Using LAK in VASP, I searched for the biaxial strain in its plane at which the band gap of Sb2TeSe2 (single layer) equals 0.71 eV, within a tolerance of 0.02 eV. The calculations can only be carried out at -1.5, 0, +1.5 and +3 %, so the answer is limited to these settings.

A first run at 0 % gave a value of 0.97 eV. Since the value was too high and the direction was not yet known, I made a second run at +3 %, obtaining 0.70 eV.

As this is within the tolerance, no further runs were needed. The search took two runs in total. Between the runs, exactly 0.71 eV would lie at about +2.89 %, by interpolation.